**Pt (fcc): finding the right share of Pt replaced by Au for a target density of states near the Fermi level**

Here's the question. At what share of Pt replaced by Au does the density of states near the Fermi level of Pt (fcc) reach 0.432 states/eV per atom, within 0.050 states/eV per atom? We answer it with PBE calculations in GPAW 26.7.0. Before these runs, the structures had already been relaxed, using PBEsol. The choices are 0, 25, 75 and 100 %. Those are the only settings we can run.

Let's begin at 0 %. We get 1.486 states/eV per atom. The first run used the extreme setting. Its value came out too high. That leaves one direction. We try 75 % and get 0.433 states/eV per atom. That is close enough to 0.432 states/eV per atom. The search is done after two runs.